It is to be found which of 8 crystals of space group Pa-3 reaches a formation energy of -0.7210 eV/atom to within 0.0100 eV/atom. For this, PBE calculations in the unnamed plane-wave code are run on one candidate at a time. The following table lists the volume per atom of the candidates, taken from earlier calculations.

| candidate | volume per atom (Å³) |
|---|---|
| GaAs | 21.9 |
| PtP2 | 15.9 |
| PdSe2 | 20.5 |
| PtBi2 | 26.6 |
| PtAs2 | 18.5 |
| MoTe2 | 25.8 |
| PtSb2 | 23.4 |
| PdTe2 | 24.9 |

The selection is guided by a trend seen in earlier results for crystals of space group Pa-3: where the volume per atom is larger, the formation energy is mostly higher as well.

A first calculation was made for PdTe2, giving -0.2846 eV/atom. The last result lies above the target, which points to a crystal with a smaller volume per atom. PtAs2, at 18.5 Å³, produces -0.5151 eV/atom. That is too high, so the next candidate should have a smaller volume per atom: PtP2, with a volume per atom of 15.9 Å³. It gives -0.7229 eV/atom. This crystal is therefore taken to be the one sought, and the search is concluded after three runs.